Search among films with (11-20) faces for a target electron affinity

The task is to find which of 11 films with (11-20) faces has an electron affinity of 3.73 eV, to within 0.10 eV. The electron affinity is calculated for one candidate at a time with LDA in CP2K.

Previous calculations provide the band gap for each candidate, as follows.

| candidate | crystal structure | film | band gap (eV) |
|---|---|---|---|
| Al5Ga3In2N10(11-20) | – | 8 Å, In at the surface | 1.4 |
| CdHgSeS(11-20) | R3m | 8.4 Å | 1.0 |
| CdGeO3(11-20) | R-3c | 7.9 Å | 1.1 |
| CsICl2(11-20) | R-3m | 6.0 Å | 2.1 |
| LaYO3(11-20) | P3m1 | 7.6 Å | 2.9 |
| Al2PN(11-20) | P3m1 | 7.0 Å | 1.6 |
| YAgSe2(11-20) | P3m1 | 8.3 Å | 1.6 |
| SiGe(11-20) | wurtzite | 3.9 Å, H-capped | 3.1 |
| MgSnN2(11-20) | R3m | 3.4 Å | 1.2 |
| Al5Ga3B2N10(11-20) | – | 8 Å, B at the surface | 2.2 |
| Si5Ge(11-20) | P3m1 | 3.9 Å, H-capped | 2.1 |

Past results for films with (11-20) faces suggest that a larger band gap mostly means a smaller electron affinity, and this is used to guide the search.

We began with MgSnN2(11-20), which gives 4.41 eV. Since the value is too high, the search moves to a larger band gap and takes Al2PN(11-20) (1.6 eV), which yields 3.83 eV. This crystal fits the target, and the search stops here.